**K4Sb3 (Cmcm): share of Sb replaced by P needed for a chosen lattice parameter b**

Goal: find the share of Sb replaced by P at which the lattice parameter b of K4Sb3 (Cmcm) reaches 12.1654 Å, within 0.0400 Å. Calculations with PET-MAD-S 1.6 in UPET answer this. We can run at 0, 16.7, 66.7, 83.3 and 100 %, nothing in between.

Starting at 100 %: 11.2365 Å. Result too low at the extreme setting used first. Only one side is left to try, starting with 66.7 %: 11.7390 Å. The last two runs give a linear estimate of about 38 %. Nearest available: 16.7 %, with 12.0645 Å. Drawing a straight line through the last two results puts the target near 1 %. Next run at 0 %, the nearest available, gives 12.1612 Å. The search ends with this run, as the result lies within the tolerance.